Searching single layers for a chosen minimum direct gap

To find which of 11 single layers reached a minimum direct gap of 2.33 eV, within 0.04 eV, candidates were calculated singly with HSE06+D3 in VASP 6.6.1.

For each candidate, the mean nearest-neighbour distance was known from previous calculations. These values are collected in the following table.

| candidate | mean nearest-neighbour distance (Å) |
|---|---|
| Mo2SeS3 | 2.40 |
| SiSbTe3 | 2.58 |
| SnS2 | 2.56 |
| ZrSn3Se8 | 2.69 |
| CaCl2O4 | 1.68 |
| WMoS4 | 2.39 |
| BiSe2 | 2.56 |
| ZrHf4S10 | 2.54 |
| AsSe2 | 2.36 |
| HfSe2 | 2.66 |
| SbSe2 | 2.49 |

For single layers, earlier results suggested that a larger mean nearest-neighbour distance usually meant a smaller minimum direct gap, so the search followed that lead.

BiSe2 was calculated first. Its minimum direct gap came to 2.10 eV. That was too low, so the next candidate had a smaller mean nearest-neighbour distance: SbSe2, with 2.49 Å. It gave 2.31 eV. That was close enough to 2.33 eV, so this crystal was the one the search had been looking for. It took two runs.